Aim of this series: the pressure giving MoS2 (P6_3/mmc) a lattice parameter c of 11.79 Å within 0.04 Å, found from runs with PBE+D3(BJ) in VASP. The runs were limited to 0, 2, 4 and 8 GPa. No other settings were possible.

Started at 4 GPa. Result: 11.62 Å.

Since the value was too low and pressure usually shortens the lattice parameters, the setting was moved to 2 GPa. That run gave 11.80 Å.

The result lay within the tolerance, so the search stopped there.

By interpolation between the runs, the setting for exactly 11.79 Å was about 2.11 GPa.